Using PBE in VASP, we went through 13 films that contain nitrogen one candidate at a time, looking for one with a band gap of 2.18 eV, within 0.09 eV.

The mean nearest-neighbour distance of each candidate is known from earlier calculations and is listed below.

<table>
<tr><th>candidate</th><th>crystal structure</th><th>film</th><th>mean nearest-neighbour distance (Å)</th></tr>
<tr><td>Ti4NbN5(001)</td><td>Immm</td><td>15.2 Å</td><td>2.07</td></tr>
<tr><td>GaN(001)</td><td>rock salt</td><td>6.4 Å</td><td>2.11</td></tr>
<tr><td>TiNbCN(11-20)</td><td>R3m</td><td>7.7 Å</td><td>2.08</td></tr>
<tr><td>Al2GaB3P3N3(10-10)</td><td>P31m</td><td>4.8 Å</td><td>1.69</td></tr>
<tr><td>BN(110)</td><td>zinc blende</td><td>6.4 Å</td><td>1.51</td></tr>
<tr><td>SrMg2N2(11-20)</td><td>P-3m1</td><td>7.3 Å</td><td>2.19</td></tr>
<tr><td>Si2CN4(100)</td><td>Aea2</td><td>8.3 Å</td><td>1.48</td></tr>
<tr><td>Sc2GaN3(10-10)</td><td>P-3m1</td><td>10.9 Å</td><td>2.07</td></tr>
<tr><td>GaAlN2(100)</td><td>Pmn2_1</td><td>6.3 Å</td><td>1.85</td></tr>
<tr><td>GaInAsN(11-20)</td><td>R3m</td><td>5.6 Å</td><td>2.18</td></tr>
<tr><td>YSc2N3(010)</td><td>Immm</td><td>4.7 Å</td><td>2.17</td></tr>
<tr><td>TaNO(001)</td><td>P2_1/c</td><td>5.1 Å</td><td>1.93</td></tr>
<tr><td>Sc4InN5(110)</td><td>I4/mmm</td><td>4.6 Å</td><td>2.16</td></tr>
</table>

Earlier results for films that contain nitrogen show that those with a larger mean nearest-neighbour distance mostly have a smaller band gap, and we use this to guide the choice among them. First in line is Sc2GaN3(10-10). Its band gap is 1.06 eV. The result falls short of the target, which points to a smaller mean nearest-neighbour distance. We therefore take GaAlN2(100) (1.85 Å) and obtain 2.20 eV. This meets the target of 2.18 eV within the tolerance, so the search ends with this crystal.